Finding the share of K replaced by Na that gives KHS (Pmc2_1) a wanted refractive index at 589 nm

At which share of K replaced by Na does the refractive index at 589 nm of KHS (Pmc2_1) reach 1.52, within 0.01? We answer this with PBEsol (shifted to the G0W0@HSE06 gap) calculations in VASP 6.6.1. Only the settings 0, 25, 75 and 100 % are available for runs.

Start with 100 %: the result is 1.58. The first result, taken at an end of the range, was too high. That leaves settings on one side only, so we go on with 25 %, which yields 1.52. That is close enough to 1.52, so we stop.